## Finding the biaxial strain in the (100) plane at which SnSiO4 (P2_1) reaches a target volume per atom

At which biaxial strain in the (100) plane does the volume per atom of SnSiO4 (P2_1) reach 18.978 Å³, within 0.060 Å³? This section answers the question with PBE calculations in VASP. Calculations are available only at -2, -1, 0, +1 and +2 %.

Beginning at 0 %, the calculation returns 18.705 Å³.

So far the value is too low. It is known that stretching a crystal usually gives it more volume. The next run accordingly used +1 % and obtained 19.005 Å³.

The result is close enough to 18.978 Å³ to lie within the tolerance, so the search stops here.